### Adjusting biaxial strain in the (001) plane to reach a target volume per atom in HfCoIr2Si4 (Pm)

We want the biaxial strain in the (001) plane at which HfCoIr2Si4 (Pm) has a volume per atom of 14.49 Å³, with a tolerance of 0.03 Å³. Each run is a PBEsol calculation in VASP 6.6.1. For this question, the set of allowed settings is fixed: -3, -1.5, 0, +1.5 and +3 %.

Run 1 is at 0 % and gives 14.22 Å³. The next run uses +3 % and gives 14.58 Å³. This choice follows from two facts: the value so far is too low, and stretching a crystal usually gives it more volume.

We know the target lies between the results for 0 % and +3 %, so we run at +1.5 % in between. It gives 14.42 Å³. The search ends without a match. The target of 14.49 Å³ lies between the results for the neighbouring settings +1.5 % and +3 %, but neither result is within the tolerance. The closer of the two is +1.5 %, with 14.42 Å³. A straight line between the two results reaches the target at about +2.2 %.